This section seeks the biaxial strain in the (100) plane that brings the band gap of TiO2 (Pnma) to 2.437 eV within 0.006 eV, using a series of PBEsol calculations in VASP 6.6.1. The set of settings at which calculations were possible is limited to -1.2, 0, +1.2 and +2.4 %.

The first calculation, at −1.2 %, gives 2.562 eV. A value that is too high at an extreme setting leaves only one direction open. Accordingly, 0 % was examined next, and it gave 2.529 eV. A linear estimate from the last two runs places the target near +3.3 %. The closest setting that can be used is +2.4 %, and there the value is 2.437 eV. The result is therefore within the tolerance, and the search concludes.